The question here is which share of Al replaced by Ga brings the density of AlN (wurtzite) to 5.672 g/cm³, with a tolerance of 0.100 g/cm³. The runs were done with PET-OMat-S in UPET 0.3.1. The set of possible settings is limited to 0, 25, 50, 87.5 and 100 %.

We start at 0 % and obtain 3.201 g/cm³. Since the first run already used a setting at the edge of the range and gave too low a value, only one direction is left. The run with 50 % gives 4.631 g/cm³. A straight line through the last two runs reaches the target at about 86 %. The nearest available setting is 87.5 %, which gives 5.606 g/cm³. That is within the tolerance, which ends the search after three runs.

All of the runs mentioned so far are collected below in the order they were made.

| share replaced (%) | density (g/cm³) |
|---|---|
| 0 | 3.201 |
| 50 | 4.631 |
| 87.5 | 5.606 |